### Finding a crystal with the wanted density among crystals of space group C2/c

The question was which of 13 crystals of space group C2/c had a density of 6.7 g/cm³, within 0.1 g/cm³. I calculated the density for one candidate at a time with PET-OMat-S+D3(BJ) in UPET 0.3.1. Here is the mean atomic mass for each candidate, which was known beforehand.

```
candidate  mean atomic mass (u)
SbS2                         62
NaAlSi2O6                    20
TiCl4                        38
SI2O6                        42
MgSe2O5                      33
V2O5                         26
Hg2P3Cl                      88
SbSe2                        93
Sc2AlN3                      26
SnCl4                        52
HfCl4                        64
Ta2O5                        63
CaSi2O5                      22
```

Among crystals of space group C2/c, earlier results showed mean atomic mass and density mostly rising together: a higher mean atomic mass usually meant a higher density. This guided the choice.

I started with SI2O6, which gave 4.2 g/cm³. The result fell short, so the next pick was Hg2P3Cl, which has a higher mean atomic mass (88 u). That gave 6.7 g/cm³. The answer was Hg2P3Cl, at 6.7 g/cm³ against a target of 6.7 g/cm³, found after two runs.